I want the biaxial strain in the (001) plane at which SiGe (zinc blende) has a minimum direct gap of 2.153 eV, to within 0.020 eV. To find it, I run GLLB-SC calculations in GPAW 26.7.0. All structures were first relaxed with PBEsol, and I used them as they were. The settings available to me are -1, -0.5, 0, +0.5 and +1 %, and nothing in between.

A first run at -0.5 % yields 2.327 eV. The value is above the target. To learn which direction lowers it, I run a second point at +0.5 % and get 2.164 eV. With this I have met the target of 2.153 eV after two runs.